**Finding the biaxial strain in the (11-20) plane that gives Ti3Ta3Al2C4 (P-3m1) a target volume per atom**

Target: a volume per atom of 12.78 Å³ ± 0.03 Å³ for Ti3Ta3Al2C4 (P-3m1). The setting varied is biaxial strain in the (11-20) plane, and each run is a MACE-MPA-0 calculation in MACE. The available settings are limited to -1.6, -0.8, 0, +0.8 and +1.6 %.

A first calculation at 0 % returns 12.92 Å³. It is known that stretching a crystal usually gives it more volume. As the value at this point was too high, -0.8 % was chosen next and returned 12.77 Å³.

This meets the target within the tolerance, and the search finished after two runs. By interpolation, the value of exactly 12.78 Å³ corresponds to roughly -0.747 %.